Adjusting the minimum direct gap of InSe (R3m) by strain along [11-20] under uniaxial stress

For InSe (R3m), the task is to locate the strain along [11-20] under uniaxial stress that gives a minimum direct gap of 0.321 eV, with a tolerance of 0.010 eV. The runs are done with PBE+D3(BJ) in the unnamed plane-wave code. It is worth keeping in mind that the runs are limited to a fixed set of settings, namely -1.6, -0.8, 0, +0.8 and +1.6 %.

We start at 0 % and obtain 0.295 eV. That is too low, and a single run does not show which way to move, so a second run follows at -1.6 %. It gives 0.394 eV. The target thus lies between the results at -1.6 % and 0 %, so the next run is at -0.8 %, between the two. It gives 0.344 eV. The search therefore ends without a setting that reaches the target within the tolerance. The results for -0.8 % and 0 %, which sit next to each other in the range, bracket the target of 0.321 eV, but both lie outside the tolerance. The best we can report is -0.8 %, with 0.344 eV, and a linear interpolation places the target at roughly -0.42 %.